## Searching crystals that contain silver for a wanted band gap

To find which of 9 crystals that contain silver comes within 0.040 eV of a band gap of 0.630 eV, I ran PBEsol in SIESTA 5.4.2 for one candidate at a time. The crystal structures had been relaxed with HSE06 before these calculations.

Below is the mean atomic mass of each candidate, which is already known.

```
candidate           mean atomic mass (u)
CdAg2SiTe4 (I-4)                  108.33
Ag2SiSe3 (Cmc2_1)                  80.12
CdAg2GeS4 (Pmn2_1)                 66.13
Cd2Ag4GeSnS8 (Pm)                  69.01
InAg2BS4 (I-4)                     58.70
Ag2WO4 (spinel)                    66.23
Ag2MoO4 (spinel)                   53.67
Zn2GaAgSe4 (I-42m)                 78.03
GaAg2BS4 (I-4)                     53.06
```

Earlier results for crystals that contain silver point to a rule that holds for most of them: a higher mean atomic mass goes with a smaller band gap. The candidates were picked on that basis. GaAg2BS4 comes first. The calculation gives 1.704 eV. That is too high, so the next candidate has a higher mean atomic mass: Ag2SiSe3, at 80.12 u. It gives 0.630 eV. So this crystal is the one that was wanted, and no further candidates need to be checked.